The task is to find which of 16 crystals of three elements has a minimum direct gap of 2.540 eV, within 0.080 eV. The minimum direct gap is calculated for one candidate at a time with SCAN in GPAW 26.7.0. Structural relaxation preceded the calculations and was carried out with PBE. The mean atomic mass of each candidate is already known and is listed below.

| candidate | mean atomic mass (u) |
|---|---|
| Ga2CdO4 (spinel) | 45.12 |
| Ga5InN6 (Cm) | 45.62 |
| K2PtCl4 (P4/mmm) | 59.30 |
| Ga3As2P (P3m1) | 65.00 |
| Cd2TeSe (R3m) | 107.85 |
| ZnGeN2 (R-3m) | 41.51 |
| Na2LiS3 (Amm2) | 24.85 |
| KBiS2 (R-3m) | 78.05 |
| Na3BrCl2 (Immm) | 36.63 |
| InAlN2 (R-3m) | 42.45 |
| BaCd2P2 (P-3m1) | 84.82 |
| CrRuO3 (R3c) | 40.21 |
| ZrGeO4 (P-4m2) | 37.98 |
| Mn2TeSe (P-6m2) | 79.11 |
| CuScO2 (P6_3/mmc) | 35.12 |
| HfGeO4 (Cmmm) | 52.52 |

For crystals of three elements, earlier results indicate that the minimum direct gap is mostly smaller where the mean atomic mass is higher. This trend is used to select the next candidate.

For the first candidate, Ga3As2P, the minimum direct gap comes out as 0.868 eV. As the result lies below the target, CuScO2 is chosen next for its lower mean atomic mass of 35.12 u. It yields 2.603 eV. This meets the target within the tolerance, and the crystal sought is thus identified.